We search for the biaxial strain in the (111) plane that brings the strain normal to the plane of CeN (rock salt) to 0.906 % within 0.080 %, using r2SCAN in GPAW 26.7.0. Runs are available at -1, -0.5, +0.5 and +1 % and at no other setting.

The search begins at +1 %, which gives -0.834 %. It is known that a crystal that is stretched in a plane usually gets thinner across it. As the present result is too low, the search continues with -0.5 % and finds 0.426 %. Drawing a straight line through the last two results places the target near -1.07 %. We take -1 %, the nearest setting we can use, and obtain 0.853 %. The value is close enough to the target, so the search concludes after three runs.

The table that follows summarizes the runs above, ordered as we make them.

```
strain (%)	normal strain (%)
1	-0.834
-0.5	0.426
-1	0.853
```